The question is which pressure brings the density of MgGa2SiO6 (P-6m2) to 4.687 g/cm³, within 0.008 g/cm³. Calculations with PBE in VASP answer it. Runs are possible only at 0, 1.5, 3 and 4.5 GPa.

At 0 GPa, the first result is 4.575 g/cm³. The value so far is too low. It is known that pressure raises the density. This points to 1.5 GPa. The run there gave 4.634 g/cm³. Fitting a straight line to the last two points puts the target at about 2.8 GPa. The run at 3 GPa, the nearest option, gives 4.686 g/cm³. The value falls inside the tolerance. The search took three runs in all.